This section records a search for the strain along [110] under uniaxial stress at which the density of BaF2 (fluorite) equals 4.998 g/cm³ to within 0.004 g/cm³. All runs used PBEsol in Quantum ESPRESSO. The answer has to come from runs at -1.5, 0, +1.5 and +3 %, as I cannot run at any other setting.

I started at +3 %, which gives 4.913 g/cm³. So far the value is too low. Since stretching a crystal usually lowers its density, I moved to 0 %, which gives 4.968 g/cm³. A straight line through the two latest runs points to about -1.6 %. The nearest available setting is -1.5 %, where I obtained 4.996 g/cm³. That result lies close enough to the target of 4.998 g/cm³, and the search stops after three runs.